Search over pressure for a given maximum zone-centre phonon frequency without LO shift of CaCuO2 (P4/mmm)

The aim is to find the pressure at which the maximum zone-centre phonon frequency without LO shift of CaCuO2 (P4/mmm) reaches 701 cm⁻¹, to within 5 cm⁻¹. This is answered with r2SCAN calculations in the unnamed plane-wave code. Calculations can be run only at the following settings: 0, 5, 10 and 20 GPa.

Starting at 10 GPa yields 658 cm⁻¹. The value is too low. With only one point there is no indication of direction, so a second run follows at 0 GPa, giving 601 cm⁻¹. On a linear estimate from the two most recent runs, the target lies near 17.5 GPa. A run at 20 GPa, the nearest available setting, gives 704 cm⁻¹. That lies within tolerance of the target of 701 cm⁻¹, and the search stops after three runs.